# Search over the strain along [111] under uniaxial stress for a target mean nearest-neighbour distance of MgO (rock salt)

We searched for the strain along [111] under uniaxial stress that brought the mean nearest-neighbour distance of MgO (rock salt) to 2.1343 Å, within 0.0020 Å, using PBE calculations performed with GPAW. The grid of settings comprised -3, -1.5, 0, +1.5 and +3 % only.

The initial setting was +3 %, giving 2.1431 Å. The result was too high. It is known that stretching a crystal usually moves its atoms apart. The search therefore moved to +1.5 %, and this run gave 2.1347 Å. The value was within the tolerance, and the search was complete after two runs.